### Screening crystals of space group C2/m that contain oxygen by bulk modulus

Candidates: 9 crystals of space group C2/m that contain oxygen. Target bulk modulus: 40 GPa, within 6 GPa. Method: r2SCAN in VASP 6.6.1, one candidate at a time.

The table lists the formation energy for each candidate. The values come from earlier calculations.

```
candidate  formation energy (eV/atom)
NbCuO3                        -2.1945
MgVO2                         -2.6417
Y2Si2O7                       -3.5555
TiO2                          -3.3674
Sr6Si2SO                      -1.2853
GeO2                          -1.8160
Al2O3                         -3.3519
Ca6Si2SO                      -1.3566
MgTa2O6                       -3.0768
```

Earlier results cover crystals of space group C2/m that contain oxygen. In these, the bulk modulus is mostly lower where the formation energy is higher. The search uses this as a guide.

The search starts with Y2Si2O7. The result is 149 GPa. The value lies above the target. A candidate with a higher formation energy is needed. NbCuO3, at -2.1945 eV/atom, gives 55 GPa. Fitting a straight line to the last two points gives a formation energy of about -1.9773 eV/atom. GeO2, at -1.8160 eV/atom, is the nearest match left. It yields 196 GPa. Against expectation, GeO2 moved the result away from the target. The formation energy does not explain everything. We are above the target, so we look for a higher formation energy. The choice falls on Sr6Si2SO, with -1.2853 eV/atom, which gives 41 GPa. The result matches 40 GPa. This crystal is the answer.